This page tracks a search: what strain along [1-100] under uniaxial stress brings the volume per atom of KBrO3 (R3m) to 18.74 Å³, to within 0.01 Å³? The calculations use PBE in VASP 6.6.1. We pick the answer from 0, +0.8, +1.6 and +2.4 %, because those are the only settings we can run.

Starting at 0 %, we obtain 18.56 Å³.

The current value is too low. Physics tells us that stretching a crystal usually gives it more volume. On that basis we pick +1.6 % next and get 18.68 Å³.

A straight line through the last two runs reaches the target at about +2.40 %. The nearest available setting is +2.4 %, which gives 18.74 Å³.

That is close enough to the target of 18.74 Å³, and the search ends.